### Searching over the biaxial strain in the (111) plane to reach a target net spin moment per atom for TiNbCo4 (F-43m)

We searched for the biaxial strain in the (111) plane at which TiNbCo4 (F-43m) had a net spin moment per atom of 0.124 μB, allowing a deviation of 0.008 μB. All runs used PBEsol in GPAW 26.7.0. We could only run calculations at 0, +1.2, +2.4 and +3.6 %, so we limited the search to these settings.

At +2.4 %, the first calculation gave 0.234 μB. The result was too high. With only one point we could not know which way to go, so a second run at +3.6 % followed. It gave 0.295 μB. Using a linear estimate from the last two runs, we expected the target at about +0.2 %. The run at 0 %, the nearest available setting, gave 0.129 μB. This was within the tolerance, so the search stopped here.